Finding the right biaxial strain in its plane for a chosen minimum direct gap in Bi5SbTe8Se (single layer)

The goal is a minimum direct gap of 1.561 eV for Bi5SbTe8Se (single layer), give or take 0.010 eV. The question is what biaxial strain in its plane gets there. We use HSE06@PBE calculations in GPAW to find out. Before these calculations, the structures had been relaxed with r2SCAN. Runs were possible at a fixed set of settings only. These were -2, -1, 0, +1 and +2 %.

The search begins at 0 %, with a result of 1.450 eV. That is too low. One run does not show which way to go, so we try +1 %. It gives 1.348 eV. A linear estimate from the last two results points to about -1.1 %. We run the closest setting, -1 %, and get 1.533 eV.

The value moved toward the target but stopped short. The next run, at -2 %, gives 1.563 eV. That is within the tolerance, and the search ends. Exactly 1.561 eV would lie near -1.93 %, if we interpolate between the runs.